Dependence of the volume per atom of Si3GeO8 (R-3) on biaxial strain in the (0001) plane

At which biaxial strain in the (0001) plane does the volume per atom of Si3GeO8 (R-3) come to 7.961 Å³, within 0.020 Å³? We answer this with PBEsol calculations in VASP. Calculations are available only at -1.5, 0, +1.5 and +3 %.

The first run, at +1.5 %, gives 7.827 Å³.

The value so far is too low. Since stretching a crystal usually gives it more volume, the next run used +3 %, which gave 7.952 Å³.

The target of 7.961 Å³ is thus met within the tolerance, and the search stops here.